The question addressed here is which pressure gives ZrPtGe (half-Heusler) a mean nearest-neighbour distance of 2.6216 Å, with a tolerance of 0.0020 Å. The answer is obtained from PBEsol calculations in Quantum ESPRESSO 7.5. Calculations are available only at the following settings: 0, 2, 4 and 6 GPa.

The first run, at 0 GPa, gives 2.6535 Å. With the value too high, the relation that pressure usually brings the atoms closer together determines the side on which to continue. The run at 2 GPa returns 2.6427 Å. From the last two points, a linear estimate puts the target at roughly 5.9 GPa. Using 6 GPa, the nearest available setting, the calculation gives 2.6229 Å. The result matches the target within the tolerance, and the workflow stops after three runs.